The search concerned 13 crystals of the NiAs type. A lattice parameter a of 3.2906 Å, with a tolerance of 0.0600 Å, was to be found, and the candidates were calculated one at a time at the MACE-MPA-0 level with MACE 0.3.16.

The mean atomic mass, already known for each candidate, is listed in the following table.

```
candidate  mean atomic mass (u)
ZrN                       52.62
NiBi                     133.84
BN                        12.41
NiSb                      90.23
BaO                       76.66
TiS                       39.96
CoPd                      82.68
PdSb                     114.09
IrSn                     155.47
NiB                       34.75
NiS                       45.38
PtSb                     158.42
RhB                       56.86
```

The selection is guided by earlier results for crystals of the NiAs type, in which a higher mean atomic mass mostly went with a larger lattice parameter a. A first calculation for NiS gave 3.4262 Å. The value exceeds the target. Accordingly, NiB, whose mean atomic mass is lower at 34.75 u, was calculated next and yielded 3.3045 Å. This crystal is therefore the one that was sought, and the search is ended.